Target mean nearest-neighbour distance for NaNO3 (R-3c): a search over pressure

Here the pressure is varied until the calculated mean nearest-neighbour distance of NaNO3 (R-3c) lies within 0.0020 Å of 1.4632 Å. All runs use PBEsol in VASP 6.6.1. Runs are possible only at the following settings: 0, 2.5, 5 and 7.5 GPa.

A first calculation at 0 GPa yields 1.4877 Å.
The value obtained so far is too high. Because pressure usually brings the atoms closer together, the search moves to 2.5 GPa, which gives 1.4727 Å.
A straight line through the last two runs reaches the target at about 4.1 GPa. The nearest available setting is 5 GPa, which gives 1.4622 Å.
With this, the target of 1.4632 Å is met within the tolerance, and no further runs are needed.

All of these runs are collected in the following table, in the sequence in which they were carried out.

| pressure (GPa) | mean nearest-neighbour distance (Å) |
|---|---|
| 0 | 1.4877 |
| 2.5 | 1.4727 |
| 5 | 1.4622 |